We search for the biaxial strain in the (0001) plane that brings the volume per atom of ZnS (P6_3mc) to 19.966 Å³ within 0.030 Å³, using Stillinger-Weber in LAMMPS 22 Jul 2025. Runs are available at -1.2, 0, +1.2 and +2.4 % and at no other setting.

A first calculation at 0 % gives 19.752 Å³.

The value so far is too low. Since stretching a crystal usually gives it more volume, the search moves to +1.2 %, which gives 19.959 Å³.

This falls inside the tolerance, and no further run is needed.